Aim: find the share of Ba replaced by Sr at which BaSiN2 (Cmce) has a lattice parameter a of 5.5901 Å (tolerance 0.0060 Å). Method: PBEsol, run in VASP. Calculations are limited to the settings 0, 25, 50, 75 and 100 %.

The first calculation, at 0 %, comes out at 5.6146 Å. An end setting was used first and its value is too high. Only one side is left to search, and 25 % comes next, with 5.5886 Å.

This is close enough to 5.5901 Å, so the search ends here, after two runs. The runs, interpolated, would give exactly 5.5901 Å at about 23.6 %.